A longitudinal speed of sound of 4.70 km/s, within 0.10 km/s, is the target. The 9 candidates are crystals of four elements, and each is calculated individually with SevenNet-0 in SevenNet. For all candidates, the mean atomic mass is known in advance. It is listed in the following table.

```json
[
  {"candidate": "BaTiSO2 (Pm)", "mean atomic mass (u)": 49.85},
  {"candidate": "Ba2CoReO6 (Fm-3m)", "mean atomic mass (u)": 61.58},
  {"candidate": "CaLaAlO4 (I4mm)", "mean atomic mass (u)": 38.57},
  {"candidate": "Pd3IrSi3Ge (Pm)", "mean atomic mass (u)": 83.55},
  {"candidate": "Mg3Zn2CdO6 (Pm)", "mean atomic mass (u)": 34.34},
  {"candidate": "Li2HgSiTe4 (I-42m)", "mean atomic mass (u)": 94.12},
  {"candidate": "Ni6Pt2Si7Ge (Pm)", "mean atomic mass (u)": 63.22},
  {"candidate": "ZrHfTa2O8 (Pm)", "mean atomic mass (u)": 63.30},
  {"candidate": "Al2Ga9InN12 (Cm)", "mean atomic mass (u)": 40.18}
]
```

For crystals of four elements, earlier results link mean atomic mass and longitudinal speed of sound. Those with a higher mean atomic mass mostly have a lower longitudinal speed of sound. This relation guides the choice. Beginning with ZrHfTa2O8, the calculated longitudinal speed of sound is 4.56 km/s. Since the result is too low, Ba2CoReO6 is chosen next for its lower mean atomic mass of 61.58 u. It yields 4.38 km/s. Contrary to expectation, Ba2CoReO6 lies further from the target. This shows that the mean atomic mass alone does not decide the outcome. A result that is too low calls for a lower mean atomic mass. The candidate BaTiSO2 has 49.85 u. It yields 4.73 km/s. The result meets the target of 4.70 km/s within the tolerance. This crystal is the one sought, and the search ends after three runs.